Identifying, among crystals that contain niobium, a crystal of given formation energy

This search looks for a crystal with a formation energy of -0.788 eV/atom, within 0.100 eV/atom, among 14 crystals that contain niobium. Each candidate is calculated separately with MACE-MPA-0 as implemented in MACE 0.3.16. The mean nearest-neighbour distance of each candidate is known from earlier calculations and is listed below.

```
candidate,structure,mean nearest-neighbour distance (Å)
Ta5NbCN2,P1,2.168
TaNbV2Si4,Pmmm,2.529
NbW4,Fmmm,2.747
NbVTe4,Cmmm,2.703
LaNbAlPbO6,F-43m,2.103
NbSnPb2S6,P4/mmm,2.627
TaNbAl4,Imma,2.725
TiNbSiC,R3m,2.283
Ti3Nb2N5,R-3m,2.129
NbVMo2,P4/mmm,2.740
LaNbSiGeO8,I-4m2,1.810
TaNbCo4,P-6m2,2.510
HfNb3WC5,R3m,2.238
ScNbSiGeO8,I-4m2,1.769
```

Earlier results show that for crystals that contain niobium the formation energy is mostly higher when the mean nearest-neighbour distance is larger. The choice of candidates follows this trend.

The first candidate is TaNbCo4, with a calculated formation energy of -0.193 eV/atom. The result is too high. The next candidate therefore has a smaller mean nearest-neighbour distance: HfNb3WC5, at 2.238 Å, which gives -0.502 eV/atom. A linear estimate from the last two results puts the target near a mean nearest-neighbour distance of 1.986 Å. The nearest remaining candidate is LaNbAlPbO6 (2.103 Å), which yields -2.688 eV/atom. The last two results, taken on a straight line, reach the target at a mean nearest-neighbour distance of approximately 2.220 Å. The candidate closest to this value is Ta5NbCN2 (2.168 Å), for which the result is -0.781 eV/atom. The result agrees with the target of -0.788 eV/atom within the tolerance, and this crystal is therefore the one that was sought.